This section describes how I searched 8 crystals that contain iron for a density of states near the Fermi level of 0.366 states/eV per atom (within 0.020 states/eV per atom), computing the density of states near the Fermi level for each candidate in turn with LDA in PySCF. The structures used here are those obtained from an earlier relaxation with r2SCAN. I used the already known mean atomic masses of the candidates, collected in the following table.

| candidate | structure | mean atomic mass (u) |
|---|---|---|
| GaFe2Co | F-43m | 60 |
| Fe2CoGe | F-43m | 61 |
| Fe2CoSn | F-43m | 72 |
| Fe2CoSi | F-43m | 50 |
| Sr2ZrFeO6 | Fm-3m | 42 |
| Sr2HfFeO6 | Fm-3m | 51 |
| Fe2CoPb | F-43m | 94 |
| Sr2FeSnO6 | Fm-3m | 45 |

In earlier results for crystals that contain iron, the ones whose mean atomic mass is higher mostly have a density of states near the Fermi level that is higher. This trend, which I apply only within crystals that contain iron, guided the choice.

For the first candidate, Fe2CoSn, the calculation gives 0.809 states/eV per atom.

To bring the result down, I turned to Sr2FeSnO6, which has a lower mean atomic mass of 45 u. Its result is 0.206 states/eV per atom.

A straight line through the last two results puts the target at a mean atomic mass of about 52 u. Of the remaining candidates, Sr2HfFeO6 comes nearest (51 u), and it gives 0.374 states/eV per atom.

That is within the tolerance of the target, and I stopped the search at this crystal.